# Choosing among crystals of space group Fm-3m by Debye temperature

Among 10 crystals of space group Fm-3m, which one has a Debye temperature of 623.29 K, to within 10.00 K? Each candidate is calculated in turn with rigid-ion Morse, using LAMMPS. Earlier calculations have already provided the mean nearest-neighbour distance for all the candidates, which are listed here.

| candidate | mean nearest-neighbour distance (Å) |
|---|---|
| BaCaTi2O6 | 2.13 |
| Ca6GeO8 | 2.15 |
| BaCaSn2O6 | 2.21 |
| BaSrTi2O6 | 2.15 |
| Sr2ZrTiO6 | 2.15 |
| SrCaTi2O6 | 2.10 |
| Sr2TiSnO6 | 2.14 |
| Sr6SnO8 | 2.32 |
| Ba6GeO8 | 2.33 |
| Sr6GeO8 | 2.25 |

To guide the choice, we rely on earlier results for crystals of space group Fm-3m: where the mean nearest-neighbour distance is larger, the Debye temperature is mostly lower.

We start with BaSrTi2O6. Its Debye temperature is calculated to be 580.38 K. The result is below the target, so we move to a crystal with a smaller mean nearest-neighbour distance. We choose Sr2TiSnO6 (2.14 Å), which gives 572.00 K. The rule of thumb fails here: Sr2TiSnO6 lies further from the target than before. The mean nearest-neighbour distance is not all that counts, and the search continues. Since the value is too low, we try SrCaTi2O6, whose mean nearest-neighbour distance is smaller at 2.10 Å. The result is 686.55 K. The last two results, joined by a straight line, point to a mean nearest-neighbour distance near 2.12 Å. We therefore try BaCaTi2O6 (2.13 Å), the nearest remaining candidate, and obtain 626.04 K. This is the crystal we were looking for, so the search stops here.